Among 14 crystals that contain platinum, which one has a formation energy of -0.694 eV/atom, within 0.030 eV/atom? We calculate the formation energy one candidate at a time with LDA in SIESTA. Here is the mean atomic mass for each candidate, known before we start:

```json
[
  {"candidate": "TiPtTe4", "structure": "P2/m", "mean atomic mass (u)": 126},
  {"candidate": "PtSn3Te8", "structure": "C2/m", "mean atomic mass (u)": 131},
  {"candidate": "Ni2Pt6Si3Ge", "structure": "Pm", "mean atomic mass (u)": 120},
  {"candidate": "PdPtTeSe", "structure": "Pmm2", "mean atomic mass (u)": 127},
  {"candidate": "PtWSe4", "structure": "P2/m", "mean atomic mass (u)": 116},
  {"candidate": "Ag2Au3Pt", "structure": "P4mm", "mean atomic mass (u)": 167},
  {"candidate": "Al2Pt", "structure": "I4/mcm", "mean atomic mass (u)": 83},
  {"candidate": "Ag3PtSn4", "structure": "P2/m", "mean atomic mass (u)": 124},
  {"candidate": "PtW", "structure": "Pmma", "mean atomic mass (u)": 189},
  {"candidate": "NiPt3Si4", "structure": "Pm", "mean atomic mass (u)": 95},
  {"candidate": "Al2CoPt", "structure": "Heusler", "mean atomic mass (u)": 77},
  {"candidate": "NbNiPt", "structure": "Imm2", "mean atomic mass (u)": 116},
  {"candidate": "Ga2Pt", "structure": "P4/mmm", "mean atomic mass (u)": 112},
  {"candidate": "PtMoTe2Se2", "structure": "P-6m2", "mean atomic mass (u)": 117}
]
```

Among earlier results for crystals that contain platinum, those with a higher mean atomic mass mostly have a higher formation energy, so that is what guides the choice here.

Our first pick is Al2CoPt. It comes out at -0.827 eV/atom. Since that is too low, NiPt3Si4, with a higher mean atomic mass of 95 u, is next. Result: -0.683 eV/atom. So this is the crystal we were looking for.